Setting the density of ThCdIr (P-62m) by adjusting the share of Th replaced by La

Using the unnamed code at the r2SCAN level, I search for the share of Th replaced by La that brings the density of ThCdIr (P-62m) to 12.434 g/cm³, with a tolerance of 0.100 g/cm³. Calculations were feasible at 0, 33.3, 66.7 and 100 % and at no other setting.

I begin at 100 %, where I find 10.686 g/cm³. My first result, obtained at one limit of the settings, was below the target. With only one direction left to explore, I ran 66.7 % next and obtained 11.491 g/cm³.

Drawing a straight line through the two most recent results, I place the target at about 28 %. The calculation at 33.3 %, the closest setting available, yields 12.366 g/cm³. The result agrees with 12.434 g/cm³ within the tolerance, which concluded the search. In total I made three runs.